Screening of crystals that contain tellurium for a given band gap

We looked for a band gap of 3.565 eV, within 0.100 eV, among 12 crystals that contain tellurium. One candidate at a time was calculated with GLLB-SC in GPAW 26.7.0. All structures were first relaxed with r2SCAN, a method other than the one used here. The mean atomic mass of each candidate is already known and is listed below.

```
candidate   structure  mean atomic mass (u)
Cd2TeS         Pmn2_1                    96
Zr2TeS3            C2                    68
Sn4TeSeS6          C2                    73
Zn4TeSe2S          Cm                    72
MgZnCd2Te4         Cm                   103
MgHgTe2           R3m                   120
SrCaTe2        P4/mmm                    96
ZnCd3Te4        P-43m                   114
SnTe         P6_3/mmc                   123
Ga2TeS2        I4_1md                    66
Ca2TeSe           R3m                    72
Hg2PbTe2Se       Imm2                   157
```

In earlier results for crystals that contain tellurium, crystals whose mean atomic mass is higher mostly have a smaller band gap. We rely on this trend when selecting candidates.

For the first candidate, Sn4TeSeS6, the band gap came out as 2.879 eV. The last result fell short of the target. We therefore moved to a lower mean atomic mass and calculated Zr2TeS3 (68 u), obtaining 2.482 eV. The value for Zr2TeS3 moved away from the target, which the rule of thumb did not predict. Other factors besides the mean atomic mass are involved. Since the value was below the target, we chose a crystal with a lower mean atomic mass. The choice was Ga2TeS2, at 66 u, which gave 3.559 eV. It is therefore the crystal that was looked for. The search required three runs.